We ask at which pressure the density of ZrNbSi2 (Pmmm) reaches 6.43 g/cm³, within 0.02 g/cm³, and answer this with PET-OMAD-S calculations in UPET 0.3.1. Runs are available at 0, 2.5, 5, 7.5 and 10 GPa and at no other settings.

The first run, at 0 GPa, gives 6.06 g/cm³. The value so far is too low. Since pressure raises the density, the next run moved to 2.5 GPa, which gave 6.16 g/cm³. Following a straight line through the two most recent runs, we expect the target around 9.2 GPa. At 10 GPa, the nearest available setting, we obtain 6.47 g/cm³. Between 2.5 GPa and 10 GPa the result passes the target. A run at 7.5 GPa, within that range, gives 6.36 g/cm³. The target of 6.43 g/cm³ is bracketed by the results for 7.5 GPa and 10 GPa, adjacent settings, but both miss the tolerance. The best available choice is 10 GPa, giving 6.47 g/cm³. Drawing a straight line between the two results, the target would be reached at about 9.1 GPa.

For reference, every run discussed so far is collected below in the order it was made.

| pressure (GPa) | density (g/cm³) |
|---|---|
| 0 | 6.06 |
| 2.5 | 6.16 |
| 10 | 6.47 |
| 7.5 | 6.36 |